# Finding the biaxial strain in the (010) plane that sets the density of Ge2SiN4 (P2_1/m)

Worked exercise: using PET-OMat-S in UPET, determine the biaxial strain in the (010) plane for which the density of Ge2SiN4 (P2_1/m) equals 4.40 g/cm³ to within 0.01 g/cm³. We are restricted to the settings 0, +1, +2 and +3 %, since runs are possible at these and at no others.

The opening run is made at 0 %, and it returns 4.54 g/cm³. Our value is too high at this stage. Since stretching a crystal usually lowers its density, the next setting to try is +1 %, and it gives 4.47 g/cm³. Drawing a straight line through the two most recent results, we expect the target near +2.0 %. We therefore run at +2 %, the closest setting to hand, and obtain 4.40 g/cm³. This is within the tolerance, so the search stops here.